We search 13 crystals of four elements for one with a formation energy of -0.854 eV/atom to within 0.090 eV/atom. Candidates are calculated one after another using r2SCAN in VASP 6.6.1.

The following table gives the mean atomic mass, which is known for all candidates.

```
candidate          mean atomic mass (u)
Ca6PbBiN2 (Fm-3m)                 68.47
HgPbTeS (R3m)                    141.86
Pb2Sb2Te3S2 (Cm)                 122.76
KHf2InO6 (P4/mmm)                 60.69
Tl3SeO4F (I4/mcm)                 86.12
AlGa3TlSb5 (R3m)                 104.93
Sc4Sb2AsP (P2/m)                  66.16
AlIn7Sb2As6 (Pm)                  95.24
ZnH8Br2N4 (C2/m)                  19.29
Sr2CuWO6 (Fm-3m)                  51.86
MgCd3SeS3 (R3m)                   67.09
ZrHfSiGe (Pm)                     92.61
WMoPb2O8 (I-4)                    68.52
```

Earlier results for crystals of four elements show a tendency for the formation energy to be higher when the mean atomic mass is higher. This is used to guide the selection.

We start with Pb2Sb2Te3S2, which gives -0.282 eV/atom.

Because this is too high, the search moves to AlGa3TlSb5, a crystal with a lower mean atomic mass of 104.93 u. Its result is -0.147 eV/atom.

Against the expected trend, AlGa3TlSb5 moves the result away from the target, which shows that the mean atomic mass is not all that counts. We continue the search. Since the result is too high, the next candidate should have a lower mean atomic mass. We choose Tl3SeO4F, with 86.12 u, and obtain -1.137 eV/atom.

A linear estimate from the last two results places the target near a mean atomic mass of 91.50 u. The closest remaining candidate is ZrHfSiGe (92.61 u), which yields -0.844 eV/atom.

This crystal is therefore the one that was sought, and the search ends after four runs.